## Selection of a crystal by elastic constant C12 from crystals that contain magnesium

Which of 9 crystals that contain magnesium has an elastic constant C12 of 27.31 GPa, within 4.00 GPa? We calculated the elastic constant C12 with SevenNet-0+D3(BJ) in SevenNet, one candidate at a time. The volume per atom of each candidate, known from earlier calculations, is listed in the following table.

| candidate | structure | volume per atom (Å³) |
|---|---|---|
| Rb2BaMgP2O8 | P-3m1 | 14.05 |
| Mg4SiSnO8 | F-43m | 10.46 |
| BaSr2MgGe2O8 | P-3m1 | 14.06 |
| MgZnAl4O8 | F-43m | 9.55 |
| MgCdTe2 | R3m | 33.79 |
| MgHgTe2 | P3m1 | 34.09 |
| Mg2ZrSiO6 | R3 | 10.06 |
| MgTe | wurtzite | 33.02 |
| Mg2Cd2TeSe3 | P3m1 | 28.91 |

For crystals that contain magnesium, earlier results indicate that the elastic constant C12 is mostly lower where the volume per atom is larger. The search made use of this relation. The calculation for Mg2Cd2TeSe3, taken first, gives 40.25 GPa. With the value above the target, the search moved to MgTe, a crystal with a larger volume per atom (33.02 Å³), which gives 29.70 GPa. The search concludes with MgTe, whose value of 29.70 GPa meets the target after two runs.